Searching among crystals that contain nitrogen for a chosen shear modulus

The target is a shear modulus of 147.4 GPa, with a tolerance of 3.0 GPa, and the candidates are 8 crystals that contain nitrogen. Their shear modulus is calculated one by one with PBE+D3(BJ) in SIESTA.

For each candidate, the volume per atom is already known from earlier calculations. These values are listed below.

| candidate | volume per atom (Å³) |
|---|---|
| MgSiN2 (P3m1) | 10.95 |
| MgGeN2 (R3m) | 12.27 |
| ZnSiN2 (R-3m) | 8.62 |
| GaInAsN (I2_12_12_1) | 19.27 |
| AlN (zinc blende) | 10.50 |
| MgSiN2 (R3m) | 10.92 |
| ZnGeN2 (R-3m) | 9.70 |
| MgSnN2 (R3m) | 14.47 |

The choice was guided by a trend seen in earlier results for crystals that contain nitrogen, namely that a larger volume per atom mostly comes with a lower shear modulus.

Starting with MgSiN2 (P3m1), the calculated shear modulus is 84.2 GPa. Since the result lies below the target, the next candidate should have a smaller volume per atom. This is ZnSiN2, with 8.62 Å³, and its calculation gives 149.0 GPa. The result agrees with the target of 147.4 GPa within the tolerance, and the search among the crystals ends here.